Among 9 crystals that contain antimony, we look for one with a Fermi velocity of 7.578 ×10⁵ m/s, to within 0.100 ×10⁵ m/s. Candidates are calculated one after another with WC in GPAW.

The table gives the mean nearest-neighbour distance of the candidates, taken from earlier calculations.

| candidate | structure | mean nearest-neighbour distance (Å) |
|---|---|---|
| In2SbP | P4/mmm | 2.8803 |
| LiSb | P4/mmm | 3.0915 |
| AlSb | Cmcm | 2.7967 |
| MnNi2Sb | Heusler | 2.5879 |
| GaInSbP | P3m1 | 2.5515 |
| CuAgSb2 | P-3m1 | 2.7022 |
| Ga2SbP | P4/mmm | 2.7136 |
| Al2SbP | P4/mmm | 2.6992 |
| AlBSbAs | R3m | 2.3129 |

The choice is guided by earlier results for crystals that contain antimony: in these, a larger mean nearest-neighbour distance mostly comes with a higher Fermi velocity.

For GaInSbP, the first candidate, the calculated Fermi velocity is 3.364 ×10⁵ m/s.

The value is below the target. The next candidate, In2SbP, has a larger mean nearest-neighbour distance of 2.8803 Å and yields 7.581 ×10⁵ m/s.

The result is within the tolerance, so this is the crystal that was looked for.